Problem: for Zn2CdTe3 (C222_1), which biaxial strain in the (100) plane brings the mean nearest-neighbour distance to 2.680 Å within 0.001 Å? Each trial is an r2SCAN calculation in GPAW. The search is restricted to 0, +0.75, +1.5 and +2.25 %, since no other settings can be run.

The first run, at 0 %, gives 2.674 Å. The value is too low. We know that stretching a crystal usually moves its atoms apart, so +0.75 % is the setting to try, and it yields 2.680 Å. Close enough to 2.680 Å, within the tolerance. Done.